## A wanted strain normal to the plane for Zn3Hg2Te5 (I-4m2) by adjusting the biaxial strain in the (001) plane

The question is which biaxial strain in the (001) plane gives Zn3Hg2Te5 (I-4m2) a strain normal to the plane of -2.7 %, with a tolerance of 0.4 %. PBEsol calculations in Quantum ESPRESSO settle it. The choice is limited to -3, -1.5, +1.5 and +3 %, since calculations are possible at these settings and at no others.

First, +3 %: the run gives -3.9 %. It is known that a crystal that is stretched in a plane usually gets thinner across it. Because the current value is too low, the next run used -1.5 % and obtained 1.8 %.

Drawing a straight line through the last two results puts the target near +2.1 %. The run at +1.5 %, the nearest setting, gives -1.9 %. The search ends without a match. The target of -2.7 % lies between the results for +1.5 % and +3 %, which are adjacent settings, yet both miss the tolerance. Of the two, +1.5 % comes closest with -1.9 %. Linear interpolation puts the target near +2.1 %.